At which biaxial strain in the (0001) plane does the density of ScInO3 (R3c) reach 5.56 g/cm³, within 0.01 g/cm³? Calculations with PBEsol in GPAW answer this. Calculations are available only at -2.4, -1.2, 0, +1.2 and +2.4 %.

The first run is made at 0 %. The result is 5.69 g/cm³. The result so far was too high. Since stretching a crystal usually lowers its density, the next run used +1.2 %. It gave 5.62 g/cm³. The last two runs define a straight line. It meets the target at about +2.2 %. The next run is at +2.4 %, the nearest setting. The result is 5.56 g/cm³. The value is within the tolerance of the target, so the search stopped.

The table below lists all runs described above, in the order in which they were made.

```
strain (%)  density (g/cm³)
0                      5.69
1.2                    5.62
2.4                    5.56
```